Reaching a target lattice parameter a in TaPtGe (P4/nmm) through the pressure

To find the pressure at which TaPtGe (P4/nmm) has a lattice parameter a of 3.886 Å (within 0.003 Å), I ran PET-MAD-S 1.6 calculations in UPET 0.3.1. Only 0, 2, 4 and 6 GPa are available as settings for the runs.

I started at 6 GPa, which gives 3.855 Å.

So far the value is too low. The next setting follows from the fact that pressure usually shortens the lattice parameters, which points to 2 GPa. Its result is 3.888 Å.

With this result inside the tolerance, the search is complete after two runs.

An interpolation between the runs puts the exact value of 3.886 Å at roughly 2.24 GPa.